The target is an effective hole mass of 1.945 mₑ, with a tolerance of 0.070 mₑ, among 13 crystals that contain magnesium. Each candidate is calculated separately with LDA in CP2K. All geometries come from an earlier relaxation with r2SCAN.

The band gap of each candidate is already known from earlier calculations:

```json
[
  {"candidate": "Mg3Zn3TeSe3S2", "structure": "Pm", "band gap (eV)": 0.95},
  {"candidate": "MgZnO2", "structure": "P-3m1", "band gap (eV)": 1.84},
  {"candidate": "MgZn3CdSe5", "structure": "Imm2", "band gap (eV)": 0.96},
  {"candidate": "MgCr2O4", "structure": "I4_1/amd", "band gap (eV)": 1.21},
  {"candidate": "MgZn5TeSe3S2", "structure": "Pm", "band gap (eV)": 0.63},
  {"candidate": "MgZnGe2O4", "structure": "Cm", "band gap (eV)": 1.15},
  {"candidate": "MgCu2SiSe4", "structure": "Pmn2_1", "band gap (eV)": 0.69},
  {"candidate": "Mg2P2O7", "structure": "C2/m", "band gap (eV)": 5.38},
  {"candidate": "CaMg2ZnCd2Se6", "structure": "Cm", "band gap (eV)": 1.23},
  {"candidate": "Mg5ZnTeSe3S2", "structure": "Pm", "band gap (eV)": 1.27},
  {"candidate": "MgB2H8", "structure": "P4_2nm", "band gap (eV)": 5.26},
  {"candidate": "Mg2Cd3Sn3O8", "structure": "C2", "band gap (eV)": 0.85},
  {"candidate": "MgZn4CdO6", "structure": "Cm", "band gap (eV)": 0.66}
]
```

For crystals that contain magnesium, earlier results link a larger band gap to a larger effective hole mass in most cases. This is used to pick the next candidate.

1. Starting with MgZnO2, the calculated effective hole mass is 1.208 mₑ.
2. Too low. The next candidate is MgB2H8, whose band gap is larger at 5.26 eV, and it gives 1.857 mₑ.
3. The result is below the target, so I moved to a crystal with a larger band gap, namely Mg2P2O7 at 5.38 eV. It gives 2.121 mₑ.

No hit this time. The computed values point to a band gap between 5.26 eV and 5.38 eV for the crystal we are after, and no remaining candidate sits in that range. MgB2H8 came closest with 1.857 mₑ.